Searching crystals that contain aluminium for a target mean nearest-neighbour distance

Which of these 12 crystals that contain aluminium has a mean nearest-neighbour distance of 2.08 Å, to within 0.03 Å? We find out by calculating candidates one after another with PBE in CP2K. We already have the mean atomic mass for all candidates, as shown in the table.

| candidate | structure | mean atomic mass (u) |
|---|---|---|
| Na2Al3AgO6 | C2/m | 27.57 |
| Al4NiIr2Ru | Pmmm | 81.52 |
| Al2GaN3 | Cm | 27.62 |
| AlGa2InAs2N2 | Pmm2 | 57.39 |
| GaAlN2 | R-3m | 31.18 |
| Al3Ga2InSb6 | P1 | 88.81 |
| AlGa | R-3m | 48.35 |
| Al2Ga2InSb5 | R3m | 91.70 |
| AlBN2 | R3m | 16.45 |
| AlGa2As2P | I-4m2 | 57.87 |
| ZnAl2PbO6 | P-6m2 | 42.25 |
| YScAl2O6 | R32 | 28.38 |

Within crystals that contain aluminium, the mean nearest-neighbour distance is mostly larger when the mean atomic mass is higher, based on earlier results. We lean on that here. Starting with AlGa2InAs2N2, we get a mean nearest-neighbour distance of 2.18 Å. Since the value is too high, we try AlGa, which has a lower mean atomic mass of 48.35 u. Result: 2.86 Å. The result for AlGa moved away from the target, against the rule of thumb, so mean atomic mass is clearly not the whole story. We carry on. Since the value is too high, we try AlBN2, which has a lower mean atomic mass of 16.45 u. Result: 1.65 Å. The straight line through the two most recent results hits the target at about 27.79 u in mean atomic mass. Nearest remaining is Al2GaN3, at 27.62 u, giving 1.91 Å. From the last two runs, a linear estimate suggests a mean atomic mass near 34.92 u. GaAlN2 is closest among the rest at 31.18 u, and it comes out at 2.07 Å. So this is the one, and the search ends here.